Using PBE+D3(BJ) in VASP 6.6.1, I searched 14 crystals of space group P2/m for a mean nearest-neighbour distance of 2.7687 Å, within 0.0200 Å, one calculation at a time.

For every candidate, the mean atomic mass is already known:

```
candidate  mean atomic mass (u)
TaPtS4                     84.0
In2SeS                     85.2
VAlSe2S2                   50.0
VPt3Se8                   105.7
VSbSe4                     81.4
Hf3TiS8                    70.0
HfSn3Te8                  129.6
CuBiH4O4                   34.1
GeSn3Te8                  120.8
PtSnTe4                   137.4
NbVSn2Te8                 116.8
SiSnSe2S2                  61.5
AgSbBr4                    91.5
HfMoS4                     67.1
```

Earlier results offer a useful hint for crystals of space group P2/m. Those with a higher mean atomic mass mostly also have a larger mean nearest-neighbour distance, so I chose with that in mind.

The first candidate is CuBiH4O4, and its mean nearest-neighbour distance comes out as 1.2282 Å. Falling short of the target, I turned to a crystal with a higher mean atomic mass, PtSnTe4 at 137.4 u. It gives 2.7739 Å. That value is what I was looking for, so the search ends with this crystal.